# YAl3N4 (Cmmm): adjusting share of Al replaced by In to reach a given volume per atom

For YAl3N4 (Cmmm) I look for the share of Al replaced by In that brings the volume per atom to 11.45 Å³ within 0.20 Å³. The runs are PBE calculations done in the unnamed plane-wave code. For this question I am restricted to runs at 0, 33.3, 66.7 and 100 %.

At 66.7 % the result is 12.29 Å³.

The value is above the target. A single run does not tell me the direction, so I try 33.3 % next and get 11.59 Å³. With this value inside the tolerance, the search is complete after two runs.